This search sought the isotropic strain giving AlN (wurtzite) an energy above the undeformed crystal of 38 meV/atom, within 3 meV/atom. All runs used PBE with the unnamed plane-wave code. Runs were possible only at -3, -2.4, -1.8, -1.2 and −0.6 %.

The search started at −1.8 %, which gave 20 meV/atom.

It is known that the energy rises as the crystal is deformed further. Because the current value was too low, −2.4 % was chosen next. It gave 36 meV/atom.

This was close enough to 38 meV/atom to end the search. In total it took two runs.